We want the pressure at which the mean nearest-neighbour distance of RuGe (P2_13) reaches 2.4318 Å, within 0.0007 Å. SCAN calculations in VASP answer this. Only a fixed set of settings is available: 0, 2, 4 and 8 GPa.

The search starts at 0 GPa, with a result of 2.4366 Å. Physics points the way here: pressure usually brings the atoms closer together. With the value too high, we pick 2 GPa. The result is 2.4315 Å. That is close enough to 2.4318 Å, and we stop here after two runs.